We look for the biaxial strain in the (11-20) plane at which TiO2 (P6_222) has a volume per atom of 19.26 Å³, within 0.03 Å³. All runs use PBEsol in VASP. Runs are possible only at -4.5, -3, -1.5 and 0 %.

The first result, at 0 %, is 19.71 Å³.

The value so far is too high. Since stretching a crystal usually gives it more volume, the next run used -3 %, which gave 19.27 Å³. This is within tolerance of the target, so the search ends.